**Sr2ZrVO6 (P4/mmm): biaxial strain in the (001) plane required for a target volume per atom**

We seek the biaxial strain in the (001) plane at which the volume per atom of Sr2ZrVO6 (P4/mmm) reaches 13.339 Å³ within 0.040 Å³, using calculations with PBE in VASP 6.6.1. The accessible settings are limited to 0, +1.5, +3 and +4.5 %.

The calculation at 0 % comes first and gives 13.081 Å³. The value so far is too low. Since stretching a crystal usually gives it more volume, the next setting is +3 %, which gives 13.653 Å³. A straight line through the last two runs reaches the target at about +1.4 %. The nearest available setting, +1.5 %, gives 13.362 Å³. This lies within tolerance, so the search stops after three runs.